# Which pressure gives Mo2P3F3 (Cmmm) the lattice parameter b we want?

The goal is to find the pressure that brings the lattice parameter b of Mo2P3F3 (Cmmm) to 9.244 Å, with a tolerance of 0.007 Å. Each run is a PET-MAD-S 1.6 calculation in UPET 0.3.1. You can only run the calculation at the following settings: 0, 1.5, 3 and 6 GPa.

The calculation at 0 GPa comes out at 9.280 Å. The current value is too high. We know that pressure usually shortens the lattice parameters. That points to 3 GPa as the next setting, and it gives 9.206 Å. Drawing a straight line through the last two results, we expect the target at about 1.5 GPa. We run at the closest available setting, 1.5 GPa, and get 9.243 Å. This is within the tolerance, so the search ends here.

Here are all of these runs together, in the order we carried them out.

| pressure (GPa) | b (Å) |
|---|---|
| 0 | 9.280 |
| 3 | 9.206 |
| 1.5 | 9.243 |